At which biaxial strain in the (100) plane does the volume per atom of MoSeS (C2/m) reach 18.60 Å³, within 0.06 Å³? Calculations with PBE+D3(BJ) in VASP 6.6.1 answer this. Runs are available only at -2, -1, 0, +1 and +2 %.

The search starts at -2 %, which gives 17.98 Å³. So far the value was too low. The next setting, -1 %, lies on the side indicated by the fact that stretching a crystal usually gives it more volume. Its result was 18.28 Å³.

A linear estimate points to roughly +0.1 %, so the next run is at the nearest setting, 0 %. It gives 18.57 Å³. This is within the tolerance. The search ends after three runs.